Rb2Se (antifluorite): pressure needed for a chosen mean nearest-neighbour distance

Target: a mean nearest-neighbour distance of 3.44 Å for Rb2Se (antifluorite), within 0.01 Å, to be reached by adjusting the pressure. Runs use SCAN in VASP. Runs are possible only at 0, 1, 2 and 4 GPa.

The first run, at 0 GPa, gives 3.48 Å.
Current result too high, and pressure usually brings the atoms closer together, so the search moves to 1 GPa. Result: 3.41 Å.
The target of 3.44 Å is bracketed by 0 GPa and 1 GPa, adjacent settings whose results both fall outside the tolerance. The nearer one is 1 GPa (3.41 Å). By straight-line interpolation the target would be reached at about 0.6 GPa.